**Search among crystals that contain bromine for a crystal with a given formation energy**

The question is which of 10 crystals that contain bromine has a formation energy of -1.41 eV/atom, within 0.05 eV/atom. I calculate the formation energy for one candidate at a time with PBEsol in CP2K.

From earlier calculations I already have the volume per atom for every candidate:

| candidate | volume per atom (Å³) |
|---|---|
| TaCu2BrN2 (P-6m2) | 12.921 |
| Rb2SeBr6 (Fm-3m) | 32.283 |
| CsSnBrCl2 (P4/mmm) | 36.612 |
| MnInBr3 (R3m) | 29.303 |
| CsKIBr (P4mm) | 47.502 |
| RbCdBr3 (P6_3/mmc) | 33.474 |
| Ag3IBr2 (P-6m2) | 25.062 |
| Cs2TeBr5Cl (I4mm) | 35.724 |
| K2SeBr6 (Fm-3m) | 31.184 |
| Cs2TeBrCl5 (I4mm) | 32.916 |

In earlier results for crystals that contain bromine, the ones with a larger volume per atom have mostly shown a lower formation energy. This guides which candidate I try next.

My first calculation is for CsKIBr. It gives -1.74 eV/atom. Too low. The next candidate has a smaller volume per atom: CsSnBrCl2 (36.612 Å³). The result is -1.49 eV/atom. Drawing a straight line through the last two results gives a volume per atom of about 33.127 Å³ for the target. Of those left, Cs2TeBrCl5 is closest, at 32.916 Å³. The result is -1.38 eV/atom. This crystal is the one I was looking for, so the search ends here.